**Screening of crystals that contain aluminium for a target formation energy**

Sought: a crystal, out of 11 crystals that contain aluminium, whose formation energy is within 0.0500 eV/atom of -0.6877 eV/atom. Method: PBEsol. Program: VASP 6.6.1. One candidate per run. Table: volume per atom of the candidates, from earlier calculations.

```
candidate	structure	volume per atom (Å³)
Al4CuIr	I422	15.013
AlBSF4	F-43m	11.512
Y2TiAlN4	P-42m	14.200
Al7InN8	P4/mmm	8.957
TaAlRhRu	P4mm	14.366
Al2Mo	I4/mmm	15.100
Al2In4SbP5	Pm	24.906
AlGa7As5P3	Cm	21.727
ScAl2BN4	P3m1	10.273
HfAlWC	P-6m2	14.453
Al5As2P3	C2	21.405
```

Trend for crystals that contain aluminium from earlier results: larger volume per atom, mostly higher formation energy. The search follows this trend.

The search begins with ScAl2BN4, for which the calculated formation energy is -1.1672 eV/atom. Too low. Moving to a larger volume per atom, Al4CuIr (15.013 Å³) is calculated next and gives -0.4315 eV/atom. A straight line through the last two results puts the target at a volume per atom of about 13.362 Å³. Of the remaining candidates, Y2TiAlN4 comes nearest (14.200 Å³). It gives -1.3781 eV/atom. Below target, so the next choice is HfAlWC, with a larger volume per atom of 14.453 Å³. It yields -0.4171 eV/atom. The value is above the target. The next candidate, TaAlRhRu, has a smaller volume per atom (14.366 Å³) and gives -0.6601 eV/atom. This is within the tolerance of the target, so this crystal is the one sought.